The question was which of 10 crystals that contain aluminium would reach a minimum direct gap of 0.56 eV, to within 0.10 eV. To answer it, the minimum direct gap was calculated for one candidate after another with r2SCAN, using GPAW 26.7.0. The crystal structures used here had been relaxed beforehand with PBE. The following table lists the candidates with their mean atomic mass, which did not need to be calculated.

| candidate | structure | mean atomic mass (u) |
|---|---|---|
| GaAlAs2 | P-4m2 | 61.64 |
| AlIn2SbAs2 | I-4m2 | 88.04 |
| Al7As6P | Imm2 | 47.81 |
| ScAlIn2O6 | R3 | 39.76 |
| Al3Ga2As3P2 | Imm2 | 50.71 |
| GaAlSb2 | R3m | 85.06 |
| Al3Ga2As2P3 | Imm2 | 46.32 |
| ScAlN2 | P4/mmm | 24.99 |
| LuAlO3 | P3m1 | 49.99 |
| Al3Sb2As | P3m1 | 66.56 |

Earlier results for crystals that contain aluminium showed that those with a higher mean atomic mass mostly had a smaller minimum direct gap, and this was used to guide the choice of candidates. The first candidate was Al3Ga2As2P3, with a calculated minimum direct gap of 1.96 eV. This was too high, so a crystal with a higher mean atomic mass was chosen next: Al3Sb2As, whose mean atomic mass was 66.56 u. It gave 0.76 eV. Because the result was too high, the search turned to a higher mean atomic mass. GaAlSb2, with a mean atomic mass of 85.06 u, gave 0.53 eV. GaAlSb2 met the target with 0.53 eV, after three runs.